The density of PdTe2 (CdI2 type) is to be brought to 7.70 g/cm³, within 0.01 g/cm³, by a suitable choice of biaxial strain in the (0001) plane. The calculations use PBE in CP2K 2026.2. Runs are possible at -2, -1, 0, +1 and +2 %, and not at any setting in between.

At -2 %, the first run yields 7.84 g/cm³. Here the value is too high, and stretching a crystal usually lowers its density. This points to -1 % as the next setting, which yields 7.77 g/cm³. A linear estimate from the last two results places the target near 0.0 %, so the next run is at 0 %, the closest setting. It gives 7.70 g/cm³. Since this falls within the tolerance, the search is complete after three runs.

The table below lists every run described above, in the order in which it was made.

```
strain (%)  density (g/cm³)
-2                     7.84
-1                     7.77
0                      7.70
```